**Finding the biaxial strain in the (0001) plane that gives La2Cu2SnPb (P-6m2) its desired density**

Calculations with PBEsol, performed in SIESTA, are used to locate the biaxial strain in the (0001) plane at which La2Cu2SnPb (P-6m2) has a density of 8.169 g/cm³, within 0.010 g/cm³. Within this study, a crystal can be computed at -1.6, -0.8, 0, +0.8 and +1.6 % only.

The first run, at 0 %, gives 8.274 g/cm³. It is well established that stretching a crystal usually lowers its density. As the current result was too high, the setting +1.6 % was the sensible next choice, and it returned 8.167 g/cm³. The result falls within the tolerance, which concludes the search.